## Search among crystals that contain cadmium for a given density

Which of 10 crystals that contain cadmium has a density of 6.1 g/cm³, within 0.1 g/cm³? Runs with r2SCAN in the unnamed code test one candidate at a time. For every candidate, the mean atomic mass is known in advance. It is listed below.

| candidate | mean atomic mass (u) |
|---|---|
| CdP2C (P-4m2) | 46.6 |
| CdO2 (Pn-3m) | 48.1 |
| CdS (NiAs type) | 72.2 |
| InCd2 (cubic Laves) | 113.2 |
| CaCd3F8 (Cmmm) | 44.1 |
| CdSiP2 (I-42d) | 50.6 |
| CdHgS2 (P-4m2) | 94.3 |
| CdGeAs2 (chalcopyrite) | 83.7 |
| Cd2Ru (P6/mmm) | 108.6 |
| TlCdBr3 (cubic perovskite) | 111.3 |

Earlier data on crystals that contain cadmium: mean atomic mass and density mostly rise together. So a higher mean atomic mass points to a higher density. This guides the selection.

The search starts with CdGeAs2. Result: 5.5 g/cm³. The last result is too low, so the search moves to a higher mean atomic mass. CdHgS2 (94.3 u) gives 6.1 g/cm³. The result is within the tolerance. This crystal is the answer. The search took two runs.